**Finding a crystal with the right band gap among crystals that contain nitrogen**

We have 11 crystals that contain nitrogen, and we want the one whose band gap comes to 2.86 eV, give or take 0.10 eV. Each candidate gets its own PBE+D3(BJ) calculation in CP2K 2026.2. Earlier calculations give us the volume per atom of every candidate, as listed here:

| candidate | structure | volume per atom (Å³) |
|---|---|---|
| Sr2IN | R-3m | 26.55 |
| Li2HN | R3m | 7.99 |
| GaAlN2 | P3m1 | 11.03 |
| In4PN3 | P-43m | 18.18 |
| AlGaB2As2N2 | Pmm2 | 15.35 |
| AgS2N | Imm2 | 17.53 |
| Al3InN4 | Cm | 11.69 |
| Al2AsN | P4/mmm | 13.53 |
| AlB5P3N3 | C2 | 14.50 |
| Al2GaN3 | I-4m2 | 10.82 |
| Ga2PN | R3m | 15.81 |

To choose the next candidate, we lean on earlier results for crystals that contain nitrogen, which show that those with a larger volume per atom mostly have a smaller band gap.

Starting with AlGaB2As2N2, the band gap is 0.00 eV. As the result falls short of the target, Li2HN, with a smaller volume per atom of 7.99 Å³, is calculated next and gives 2.87 eV. This is the one, so we stop the search here.